Band gap of GaTe (single layer) as a function of biaxial strain in its plane

The question addressed here is at which biaxial strain in its plane the band gap of GaTe (single layer) comes to 1.878 eV, allowing a deviation of 0.040 eV. Calculations with HSE06@PBE, run in GPAW, are used to answer it. Structural relaxation was done in a separate, earlier step with PBEsol, and the values here were computed on the resulting structures. Because runs are possible only at 0, +1.5, +3 and +6 %, any setting outside this list lies beyond what the data set can address.

Starting at 0 %, the value obtained is 2.191 eV. The search began at one end of the settings, where the result turned out too high. Only one direction was left open after that, and the following run, at +3 %, gave 1.877 eV. With this the search was complete, since the result is within the tolerance.